This search looks for the share of Nb replaced by W at which the lattice parameter a of NbO (Pm-3m) comes to 4.187 Å, to within 0.001 Å. PBEsol calculations, run in the unnamed code. The grid of settings is fixed at 0, 4.17, 8.33 and 16.67 %, so every run has to use one of these.

First run at 8.33 % gives 4.183 Å.

Result too low, direction unknown. At 4.17 %: 4.187 Å.

This is within tolerance of the target, so the search ends.